### Isotropic strain as a handle on the width of the top valence band of Li2S (antifluorite)

The question here is which isotropic strain brings the width of the top valence band of Li2S (antifluorite) to 1.99 eV, with a tolerance of 0.02 eV. The runs were done with PBE in the unnamed code. Keep in mind that runs can be done only at -3, -2.5, -2, -1.5, -1, -0.5, 0, +0.5, +1, +1.5, +2, +2.5 and +3 %.

The search begins with a run at 0 %, which gives 1.74 eV. The result lies too low. A single run shows no direction, so we add one at +1 %, giving 1.67 eV.

From the last two runs, a linear estimate places the target at about -3.57 %. At -3 %, the nearest available setting, we obtain 2.00 eV. This meets the target of 1.99 eV within the tolerance, so no further runs are needed. In total the search took three runs.